### Screening crystals that contain arsenic for a chosen value of volume per atom

Among 8 crystals that contain arsenic, we look for one whose volume per atom is 23.799 Å³, allowing 0.400 Å³. Each candidate's volume per atom is calculated in turn using MACE-MPA-0 in MACE. Each candidate's mean atomic mass is known already. These values are listed below.

```
candidate	mean atomic mass (u)
Al2In2Sb3As (Cmm2)	90
Mg3Sn2As2O2 (I4/mmm)	55
Al2In4B2Sb7As (Amm2)	91
LiGa3As2Se2 (P-4m2)	65
K2TaAsO6 (Fm-3m)	43
Al3In2As2P3 (Cm)	55
Sc2AsSe (R-3m)	61
PdPtAs4 (P-1)	100
```

Within crystals that contain arsenic, those with a higher mean atomic mass have in earlier results mostly shown a larger volume per atom, so the mean atomic mass serves as a guide when choosing among the candidates.

Beginning with Al2In2Sb3As, we find a volume per atom of 31.110 Å³.

Since the result is above the target, we turn to a crystal with a lower mean atomic mass, namely LiGa3As2Se2 (65 u). It gives 23.811 Å³.

We have therefore found the crystal in question and can stop here.